The aim is to find the strain along [010] under uniaxial stress at which the volume per atom of Si5Ge3 (Amm2) reaches 20.483 Å³, within 0.010 Å³. This is determined with LDA calculations in VASP. Runs are available at -2.4, -1.6, -0.8 and 0 % and at no intermediate or further settings.

A first run at 0 % results in 20.579 Å³. Because stretching a crystal usually gives it more volume, a value that is too high indicates which side to search. The next setting was -1.6 %, and the result was 20.384 Å³. A linear estimate from the last two results gives about -0.79 %. The closest setting that can be used is -0.8 %, and it gives 20.482 Å³. This meets the target within the tolerance. The search stops here, with three runs made in total.